# Finding the shear strain between [001] and [010] that gives SiGe2SnO8 (P2/m) a set mean nearest-neighbour distance

The task was to find the shear strain between [001] and [010] that brought the mean nearest-neighbour distance of SiGe2SnO8 (P2/m) to 1.881 Å, within 0.001 Å. Calculations were done with PBE in the unnamed plane-wave code. Runs were possible only at 0, +1.12, +2.25 and +3.38 %.

A first run at 0 % gave 1.884 Å.

With the first run at one end of the range and its value too high, the remaining settings all lay on one side. We ran +1.12 % next and obtained 1.881 Å.

This was within the tolerance, and the search ended after two runs.